We search 10 films with (110) faces for an ionisation energy of 6.712 eV, within 0.100 eV, calculating one candidate at a time with revTPSS in VASP. A relaxation with PBE preceded these calculations and fixed the structures.

Previous calculations supply the following values of band gap:

\begin{tabular}{lrrr}
\hline
candidate & crystal structure & film & band gap (eV) \\
\hline
YSc2InN4(110) & – & 10 Å, In at the surface & 0.40 \\
YSc2GaN4(110) & – & 10 Å, Ga at the surface & 0.29 \\
SiGe(110) & zinc blende & 7.9 Å, H-capped & 1.25 \\
SiGeO4(110) & C222\_1 & 15.2 Å & 4.15 \\
InN(110) & zinc blende & 8.9 Å & 0.46 \\
YScInN3(110) & I4mm & 9.5 Å & 0.78 \\
AlAs(110) & zinc blende & 22.3 Å & 1.01 \\
TiPtSi(110) & half-Heusler & 10.4 Å & 0.18 \\
MgSnP2(110) & I-42d & 4.2 Å & 1.66 \\
YSc2In2N5(110) & I4mm & 9.4 Å & 0.41 \\
\hline
\end{tabular}

Earlier results for films with (110) faces show that those with a larger band gap mostly have a higher ionisation energy. This guides the choice among the candidates. We begin with YSc2GaN4(110). Its ionisation energy comes out as 4.714 eV. This is too low, so a crystal with a larger band gap is next: MgSnP2(110), with 1.66 eV. It gives 5.749 eV. Too low. The next candidate should have a larger band gap, so we take SiGeO4(110) (4.15 eV). Its result is 8.311 eV. No crystal meeting the condition was found in three runs. Taken together with the guiding rule, the results narrow the wanted band gap to the interval between 1.66 eV and 4.15 eV. The untried candidates all lie outside it, so the search ends. The closest value obtained was 5.749 eV, for MgSnP2(110).